Which biaxial strain in the (001) plane gives Cu3PS4 (Pm) the volume per atom we want?

We want to know at which biaxial strain in the (001) plane the volume per atom of Cu3PS4 (Pm) comes to 17.195 Å³, allowing 0.030 Å³ either way. r2SCAN calculations in VASP will tell us. The settings you can choose from are -1.6, -0.8, 0, +0.8 and +1.6 %, and nothing in between can be run.

We start at -1.6 % and get 17.137 Å³. So far the value is too low. Since stretching a crystal usually gives it more volume, the next run uses -0.8 %, which gives 17.285 Å³. None of the available settings works. The results for the neighbouring settings -1.6 % and -0.8 % lie on either side of 17.195 Å³, each outside the tolerance. The best we can offer is -1.6 %, at 17.137 Å³. A straight line between the two results gives about -1.29 % for the target.